Which of 11 crystals that contain aluminium has an effective electron mass of 0.25 mₑ, within 0.03 mₑ? The effective electron mass is calculated one candidate at a time with rSCAN in GPAW. The table below lists the minimum direct gap of each candidate from earlier calculations.

```
candidate           minimum direct gap (eV)
AlGa2BN4 (Pm)                          2.95
Al2GaInN4 (P3m1)                       1.72
AlBSbP (P3m1)                          1.43
ScAl2GaO6 (Cm)                         4.63
AlGaCu2O4 (P-3m1)                      2.52
SrAl2B2S7 (R32)                        2.84
Al2InSbAs2 (I-4m2)                     1.10
AlInCu2O4 (P-3m1)                      1.85
Al2Ga2AsP3 (Pm)                        1.73
AlGa2As3 (I-4m2)                       1.35
ZrAl2PbO6 (I-42m)                      3.05
```

Earlier data on crystals that contain aluminium show a trend. A larger minimum direct gap mostly comes with a larger effective electron mass.

A first calculation on ZrAl2PbO6 gives 0.97 mₑ. The result exceeds the target. We move to Al2InSbAs2, with a smaller minimum direct gap of 1.10 eV, and get 0.11 mₑ. A linear estimate from the last two results gives a minimum direct gap of about 1.42 eV. The closest remaining candidate is AlBSbP (1.43 eV), which gives 0.27 mₑ. This is the crystal sought. The search ends after three runs.